## Target maximum zone-centre phonon frequency without LO shift of SiGe (Ama2): search over shear strain between [001] and [010]

The maximum zone-centre phonon frequency without LO shift of SiGe (Ama2) is to reach 396.55 cm⁻¹, within 0.30 cm⁻¹, by choice of the shear strain between [001] and [010]. Runs use MACE-MPA-0 in MACE 0.3.16. The settings open to calculation are 0, +1.5, +3 and +4.5 %, and no others.

The search starts at 0 %, with a result of 395.80 cm⁻¹. Because the first run, at the end of the range, already came out too low, the search moves to the remaining side and continues with +1.5 %: 396.63 cm⁻¹.

The result is within the tolerance, and the search stops. Between the runs, 396.55 cm⁻¹ is reached at about +1.36 % by interpolation.